## Screening of crystals that contain lead for a target maximum zone-centre phonon frequency without LO shift

Calculations with PET-OMAD-S+D3(BJ) in UPET were run one candidate at a time to find which of 9 crystals that contain lead gives a maximum zone-centre phonon frequency without LO shift of 710.2 cm⁻¹ within 30.0 cm⁻¹. Earlier calculations had given the following values of volume per atom for the candidates.

```
candidate           volume per atom (Å³)
Si2GePbO8 (Pm)                      9.54
Zn4PbTe5 (R3m)                     29.78
Zn5PbTe3Se3 (P3m1)                 26.15
Zn4PbS5 (R3m)                      20.79
Si5PbN8 (Pm)                       11.17
SiGePbN4 (Pm)                      12.60
Si5PbC6 (P3m1)                     11.28
Si5PbC6 (Cm)                       11.26
BaSn2PbO6 (Amm2)                   13.62
```

The choice was guided by earlier results for crystals that contain lead, among which a larger volume per atom mostly went with a lower maximum zone-centre phonon frequency without LO shift.

Si5PbN8 was calculated first. Its maximum zone-centre phonon frequency without LO shift came out at 1004.4 cm⁻¹.

With the result too high, the search moved to a larger volume per atom: Zn4PbS5 (20.79 Å³), which gave 357.9 cm⁻¹.

A straight-line estimate through the two latest results pointed to a volume per atom near 15.55 Å³. Among the candidates left, BaSn2PbO6 (13.62 Å³) was closest. Its result was 704.6 cm⁻¹.

This crystal fulfilled the target, 710.2 cm⁻¹, and the search ended after three runs.